## Looking through crystals with the half-Heusler structure for a set shear modulus

Among 13 crystals with the half-Heusler structure, we look for a shear modulus of 54.46 GPa, within 2.00 GPa. Calculations with PET-OMat-S in UPET handle one candidate at a time.

Earlier calculations already give the mean nearest-neighbour distance of each candidate. The table below lists them.

| candidate | mean nearest-neighbour distance (Å) |
|---|---|
| MgZnSn | 2.7980 |
| TaFeSb | 2.5778 |
| YbNiSb | 2.7170 |
| CaMgGe | 2.9426 |
| NbNiSi | 2.4569 |
| InNiSn | 2.6984 |
| HfCoBi | 2.6833 |
| NbGaPt | 2.6319 |
| LiHgAs | 2.7687 |
| NaLiSe | 2.8102 |
| LuPdSb | 2.8229 |
| ThPtSn | 2.9512 |
| PdRuGe | 2.5116 |

In earlier results for crystals with the half-Heusler structure, those with a larger mean nearest-neighbour distance mostly had a lower shear modulus. This rule shapes which candidate comes next.

The first candidate is NaLiSe. Its shear modulus comes out at 9.96 GPa. The result is too low. The next pick is PdRuGe, with a smaller mean nearest-neighbour distance of 2.5116 Å. It returns 53.64 GPa. This crystal matches 54.46 GPa closely enough. The search is over.